Using HSE06@PBE in GPAW, we calculate the band gap of one candidate after another from 13 crystals that contain selenium until one comes within 0.07 eV of 1.31 eV. The geometries were not relaxed with the method used here but beforehand with PBE.

For each candidate we already know the mean atomic mass, as listed below.

```
candidate           mean atomic mass (u)
Mg2Cd2TeSe3 (P3m1)                 79.74
HfSeS (R3m)                        96.51
Zn4TeSe2S (I-42m)                  72.39
MgPb2SeS2 (P3m1)                   96.97
Rb8SeS3 (Pm-3m)                    71.57
MgZnCdHgSe4 (Pm)                   89.82
Pb4TeSe2S (Pm)                    143.30
TaNbSe5 (Cm)                       95.53
K4SeS4 (P-43m)                     40.40
Y2ZnSe4 (I-42m)                    79.87
Hg3PbTe2Se2 (Pm)                  152.76
Te7Se2 (P1)                       116.79
Li6Hf2Se7 (C2/c)                   63.43
```

Earlier results for crystals that contain selenium show that those with a higher mean atomic mass mostly have a smaller band gap. This guides the choice of the next candidate.

First, TaNbSe5 is calculated, giving 1.00 eV.

As the result lies below the target, the next choice is Y2ZnSe4, with a lower mean atomic mass of 79.87 u. It gives 2.44 eV.

Assuming a straight line through the last two results gives an estimated mean atomic mass of 92.16 u. Of the candidates still open, MgZnCdHgSe4, with 89.82 u, is closest. It gives 1.35 eV.

The result fits the target, so this is the crystal in question. In all, three runs were made.